# Progress on screening crystals of space group Cm by density

We have 8 crystals of space group Cm and want one whose density is 5.9 g/cm³, give or take 0.1 g/cm³. The density is calculated with r2SCAN in the unnamed plane-wave code, one candidate at a time.

The table gives the known mean atomic mass of each candidate.

```
candidate      mean atomic mass (u)
Si7Ge3SnC5                       37
ZnCd3Hg2O6                       75
Si4Ge4SnPbC2                     63
ZrTi3O8                          30
La6MgPb                         133
Zn5CoO6                          40
Mg3Zn2HgSe2S4                    58
ScInN2                           47
```

In earlier results for crystals of space group Cm, those with a higher mean atomic mass have tended to show a higher density, and we use that to choose the next candidate.

We began with ScInN2, whose density comes out at 5.2 g/cm³. To bring the value up to the target, we chose a crystal with a higher mean atomic mass, namely Si4Ge4SnPbC2 at 63 u. The result is 5.3 g/cm³. Since we fell short, the next candidate is ZnCd3Hg2O6, whose mean atomic mass is higher at 75 u. It comes out at 8.7 g/cm³. The search ends here without a match. Going by the results so far and the rule that guided the search, the crystal we want should have a mean atomic mass between 63 u and 75 u, but none of the untried candidates falls in that range. The closest result came from Si4Ge4SnPbC2, at 5.3 g/cm³.